Setting the volume per atom of Cu3Au (Cu3Au type) by varying the pressure

The target is a volume per atom of 12.44 Å³ for Cu3Au (Cu3Au type), with a tolerance of 0.04 Å³. The setting to be varied is the pressure. All runs use EAM in LAMMPS. Only the settings 0, 4, 8, 12 and 16 GPa can be computed. Values between them are not available.

We begin at 0 GPa. The result is 13.03 Å³. The current value is too high. We recall that pressure lowers the volume per atom. This points to 4 GPa as the next setting, and the calculation gives 12.80 Å³. A straight line through the last two runs reaches the target at about 10.3 GPa. The nearest available setting is 12 GPa. It gives 12.43 Å³. The target of 12.44 Å³ is thus met. The search required three runs.